Which of 10 crystals of space group R3 has an effective hole mass of 0.73 mₑ, to within 0.06 mₑ? Candidates are calculated one after another with r2SCAN in GPAW.

The table below shows the band gap of each candidate, as obtained in earlier calculations.

| candidate | band gap (eV) |
|---|---|
| ScGaIn2O6 | 3.080 |
| Na2TaNbS6 | 1.212 |
| MgCdGeSnO6 | 2.274 |
| AlGa2InS6 | 1.458 |
| ScIn5N6 | 0.893 |
| MgCdGePbO6 | 1.025 |
| CsHgAs3O6 | 1.958 |
| Cd3Se2S | 1.171 |
| MgZrCdGeO6 | 3.742 |
| AlIn3S6 | 1.491 |

The search is guided by earlier results for crystals of space group R3: in these, a larger band gap is mostly accompanied by a larger effective hole mass. MgZrCdGeO6 is taken as the starting candidate, and its effective hole mass is found to be 1.94 mₑ. That is too high, so the next candidate has a smaller band gap: CsHgAs3O6, at 1.958 eV. It gives 0.93 mₑ. A straight line through the last two results puts the target at a band gap of about 1.605 eV. Among the remaining candidates, AlIn3S6 comes nearest, with 1.491 eV, and it gives 0.71 mₑ. This lies within the tolerance around the target of 0.73 mₑ, so this crystal is the one sought. The search required three runs.